The target is a density of 6.37 g/cm³ for YNi2B2C (I4/mmm), within 0.01 g/cm³. I varied the biaxial strain in the (001) plane and calculated each setting with vdW-DF-cx in SIESTA 5.4.2. At the moment the only settings I can compute are -2, -1, 0, +1 and +2 %.

I started at 0 %. That gives 6.23 g/cm³. Right now the value is too low. Since stretching a crystal usually lowers its density, I moved to -2 %. The value there is 6.37 g/cm³. That is within the tolerance, so the search stops here.